## Choosing one of the crystals that contain molybdenum by its formation energy

My aim was to find a crystal among 14 crystals that contain molybdenum with a formation energy of -0.5064 eV/atom, allowing a deviation of 0.0700 eV/atom. Each candidate was calculated separately with PBE in Quantum ESPRESSO.

For each candidate, the volume per atom is known from earlier calculations, as shown in the following table.

```
candidate   structure  volume per atom (Å³)
WMo3           P4/mmm                  15.9
TiMoSi4          F222                  13.9
Li2ReMoO6         R-3                  10.5
NbWMo2        Heusler                  16.3
TaNb2Co8Mo      P-4m2                  12.5
Zr2Nb2MoC5       R-3m                  11.7
WMoS6            P4mm                  32.4
FeMo3           Fm-3m                  14.8
TiMoC            P3m1                  12.6
HfTiMoN3         Imm2                  10.6
HfMoPbO6        F-43m                  14.3
TiNbAlMo        F-43m                  16.5
TiMoSiGe         P3m1                  15.6
WMoSi4           C2/m                  13.6
```

Earlier results for crystals that contain molybdenum show that those with a larger volume per atom mostly have a higher formation energy. I used this to guide my choice.

For WMoSi4, the first candidate, I got a formation energy of -0.4152 eV/atom. Because the result was too high, I looked for a smaller volume per atom and chose TiMoC at 12.6 Å³. I got -0.5029 eV/atom. So this is the crystal I was searching for, and I stopped at this point.